**The biaxial strain in the (100) plane at which SiGeSn (Cm) reaches a target volume per atom**

Calculations with PET-OMat-S in UPET were used to find the biaxial strain in the (100) plane at which SiGeSn (Cm) has a volume per atom of 26.57 Å³, within 0.06 Å³. No setting other than 0, +0.8, +1.6 and +2.4 % is accessible to the calculations.

We started at 0 % and obtained 26.42 Å³. So far the result is too low. It is known that stretching a crystal usually gives it more volume. The search therefore moves to +1.6 %. There the value is 26.99 Å³. Since the results at 0 % and +1.6 % bracket the target, we next ran at +0.8 %, which lies between them, and obtained 26.70 Å³. The search ends without a suitable setting. The neighbouring settings 0 % and +0.8 % bracket the target of 26.57 Å³. Both results lie outside the tolerance. The nearer result is 26.70 Å³, obtained at +0.8 %. Linear interpolation places the target at about +0.43 %.